Which pressure gives ZrWO5 (I4mm) the wanted mean nearest-neighbour distance

This entry records a search over pressure for ZrWO5 (I4mm). The target is a mean nearest-neighbour distance of 1.8513 Å, within 0.0020 Å, and each run is an LDA calculation in VASP 6.6.1. The available runs cover 0, 2.5, 5, 7.5 and 10 GPa and nothing in between.

My first calculation is at 0 GPa. It gives 1.8640 Å. At this point the value was too high, and it is known that pressure usually brings the atoms closer together. Following that, I tried 2.5 GPa, which gave 1.8545 Å. The last step went the right way but not far enough, so I go further, to 5 GPa. It gives 1.8455 Å. Neither 2.5 GPa nor 5 GPa gives a result within the tolerance, although these neighbouring settings bracket the target of 1.8513 Å. 2.5 GPa is the closer of the two, with 1.8545 Å. If the value changes linearly between them, the target lies at about 3.4 GPa.